Of 10 crystals of four elements, I want the one whose band gap is 1.357 eV, within 0.080 eV. Calculations with PBE+D3(BJ) in CP2K are done for one candidate at a time. The structures used here come from earlier relaxations with PBE.

The following table gives the known mean atomic mass for every candidate.

```
candidate           mean atomic mass (u)
Li6AsPO8 (Pm)                         17
BaCdSbF (P4/nmm)                      98
Al2Ga3InN6 (P3m1)                     38
SiGe2SnO8 (Pmmm)                      35
Al2GaInSb4 (P-4m2)                    91
Hg8Te3SeS4 (P3m1)                    137
AlGa3Sb2As2 (Pmm2)                    79
Zn2Al3InO8 (Cm)                       32
InAgSeO (P3m1)                        79
Mg8Te3SeS4 (P3m1)                     49
```

The choice is guided by earlier results for crystals of four elements. In these, crystals with a higher mean atomic mass mostly have a smaller band gap.

The first candidate is AlGa3Sb2As2, and its band gap comes out as 0.000 eV.

That is too low, so the next candidate should have a lower mean atomic mass: Al2Ga3InN6, with 38 u. It gives 1.087 eV.

A linear estimate from the last two results gives a mean atomic mass of about 28 u. The closest remaining candidate is Zn2Al3InO8 (32 u). Its result is 2.104 eV.

That is too high, so the next candidate should have a higher mean atomic mass: SiGe2SnO8, with 35 u. It gives 1.327 eV.

So this is the crystal that fits the target of 1.357 eV. The search ends after four runs.